Finding the biaxial strain in the (001) plane that gives B2AsN (P-4m2) a chosen maximum zone-centre phonon frequency without LO shift

The question here is at which biaxial strain in the (001) plane the maximum zone-centre phonon frequency without LO shift of B2AsN (P-4m2) reaches 833.03 cm⁻¹, within 0.70 cm⁻¹. We answer it with SG4 calculations in VASP. The settings we can run are 0, +0.5, +1 and +1.5 %, and those are the only ones available to us.

The first run is at +1 %, and it gives 824.12 cm⁻¹. The result is too low, and we need a second point to know which way to move. At +0.5 % we get 828.41 cm⁻¹.

Putting a straight line through the last two results puts the target at roughly -0.04 %. The closest setting is 0 %, and there we get 832.98 cm⁻¹. That is within the tolerance of the target, so the search ends here.